Which of 10 crystals of space group R-3m has a density of 3.56 g/cm³, within 0.20 g/cm³? We calculate the density for one candidate at a time, using WC in GPAW 26.7.0. The table below gives the known mean atomic mass of every candidate.

```
candidate  mean atomic mass (u)
MgPd                      65.36
YHg                      144.75
MgTe2                     93.17
InCuO2                    52.59
BaBeTe2                  100.39
Fe6SiPb                   71.29
CdPbS2                    95.93
Mg3AlSi8                  27.05
NaScO2                    24.99
NaGaSe2                   62.66
```

Among crystals of space group R-3m, a higher mean atomic mass mostly goes with a higher density. This is known from earlier results. It guided my choice.

Our first candidate is BaBeTe2, with a calculated density of 5.70 g/cm³. This is too high. So we pick a crystal with a lower mean atomic mass: MgPd, with 65.36 u. It gives 6.71 g/cm³. The result for MgPd moved away from the target. This goes against the rule of thumb. So mean atomic mass is not all that counts. We continue the search. Since the result is too high, we look for a lower mean atomic mass. NaScO2 has 24.99 u. Its result is 3.57 g/cm³. The value is close enough to 3.56 g/cm³. This crystal is the answer.